The aim of this experiment is to find the thickness of a film with (111) faces at which Mg2C (antifluorite) has a band gap of 1.09 eV, with a tolerance of 0.01 eV. The runs use SCAN in VASP. All calculations start from structures that were relaxed earlier with HSE06. Within this protocol, a run can be made at each of 9.4, 12.5, 15.7 and 18.8 Å, and at no setting outside this list.

We begin at 12.5 Å, which yields 0.96 eV.

Since the result is too low and the direction of change is not yet known, a second setting, 9.4 Å, is tested. It gives 0.82 eV.

The last step went the wrong way, so the next run is at 15.7 Å, on the other side. It gives 1.04 eV.

The direction was right and the step too short, so 18.8 Å is tried next and yields 1.09 eV.

The deviation from the target is now within the tolerance. The search therefore ends after four runs.